Question: at which pressure does the volume per atom of CaZn2SbN (Pmmm) reach 17.1 Å³, within 0.1 Å³? Calculations with PBEsol in VASP answer it. Runs are possible only at 0, 1.5, 3 and 4.5 GPa.

The search starts at 0 GPa, which gives 17.5 Å³.
The value so far is too high. Since pressure lowers the volume per atom, the next run uses 3 GPa, which gives 16.8 Å³.
Drawing a straight line through the last two results puts the target near 1.7 GPa. The closest available setting is 1.5 GPa, which gives 17.1 Å³.
That is close enough to the target of 17.1 Å³, and the search stops after three runs.